# Biaxial strain in the (0001) plane and the strain normal to the plane of WMoTe4 (P-6m2)

The runs below seek the biaxial strain in the (0001) plane at which WMoTe4 (P-6m2) has a strain normal to the plane of -1.19 %, within 0.10 %. All of them were carried out with rev-vdW-DF2 in VASP 6.6.1. Calculations in this data set can be run only at -3, -1.5, +1.5 and +3 %, and no intermediate settings are available.

A first calculation at -1.5 % returns 0.76 %. The value so far was too high, and since a crystal that is stretched in a plane usually gets thinner across it, the search moved to +3 %, which gave -1.48 %. With the target enclosed by the runs at -1.5 % and +3 %, the search continues at +1.5 %, a setting between them, where the result is -0.77 %. No setting met the tolerance. +1.5 % and +3 % are neighbouring settings whose results lie on either side of the target of -1.19 %, but neither comes close enough. The closer of the two is +3 %, with -1.48 %, and a straight line between the two results reaches the target at about +2.4 %.